At which strain along [1-100] under uniaxial stress does the uniaxial stress of BiSb3Te5Se (R3m) come to −0.74 GPa? We accept results within 0.10 GPa. The calculations use PET-MAD-S 1.6+D3(BJ) in UPET. Only the following settings are possible for the runs: -3, -1.5, +1.5 and +3 %.

The first run is at +3 %. It gives 1.26 GPa. The result was too high, so the setting had to change. From physics, more stretching needs more tensile stress. This points to +1.5 %, which gave 0.66 GPa. A straight line through the last two runs reaches the target at about −2.0 %. The nearest setting we can use is −1.5 %. It gives −0.70 GPa. This is within the tolerance, and the search is finished.

The next table shows every run in the order it was done.

| strain (%) | uniaxial stress (GPa) |
|---|---|
| 3 | 1.26 |
| 1.5 | 0.66 |
| −1.5 | −0.70 |